The aim here is to find at which strain along the line at right angles to a shortest lattice vector under uniaxial stress the minimum direct gap of WMoS4 (single layer) comes to 2.30 eV, within 0.01 eV. I answer this with HSE06@PBE calculations in GPAW 26.7.0. All calculations start from structures that I relaxed previously with r2SCAN. Calculations can be carried out only at the following settings: -2, -1, 0, +1 and +2 %.

The first run, at 0 %, gave 2.26 eV. The result is too low, but one point cannot show the direction of change, so I added a run at +1 %. This gave 2.22 eV. A linear estimate from the last two runs places the target near −1.0 %. I therefore ran at −1 %, the closest setting available, and obtained 2.30 eV. This is close enough to 2.30 eV to fall within the tolerance, so no further runs were needed.

Below, each of the runs described above appears in the order in which I performed it.

```
strain (%)	minimum direct gap (eV)
0	2.26
1	2.22
-1	2.30
```